The mean nearest-neighbour distance of HgTe (wurtzite) is to be brought to 2.797 Å, within 0.001 Å. The required biaxial strain in the (11-20) plane is found by runs with LDA, done in VASP. Available settings: -1.5, -0.75, 0, +0.75 and +1.5 %. No other settings can be run.

The search is started at 0 %. The result is 2.794 Å.

+0.75 % is chosen next. The reason is that the current value is too low and stretching a crystal usually moves its atoms apart. The run at +0.75 % gives 2.799 Å. The target of 2.797 Å is bracketed by 0 % and +0.75 %. These settings are neighbours, so nothing lies between them. Neither result is within the tolerance. +0.75 % gives the closest value, 2.799 Å. The estimate from a straight line between the two is about +0.45 %.